# Biaxial strain in the (001) plane as a control of the density in NiCu3 (Pmmm)

We determine the biaxial strain in the (001) plane at which the density of NiCu3 (Pmmm) reaches 9.28 g/cm³, within 0.02 g/cm³, using MEAM calculations in LAMMPS 22 Jul 2025. Calculations are available only at -3.6, -2.4, -1.2 and 0 %.

The calculation at 0 %, the starting point, gives 8.95 g/cm³.

The value so far is too low. Since stretching a crystal usually lowers its density, the next run used −2.4 %, which gave 9.18 g/cm³.

A straight line through the two most recent points meets the target near −3.4 %. The run at −3.6 %, the nearest possible setting, yields 9.28 g/cm³.

With this, the search for 9.28 g/cm³ is complete after three runs.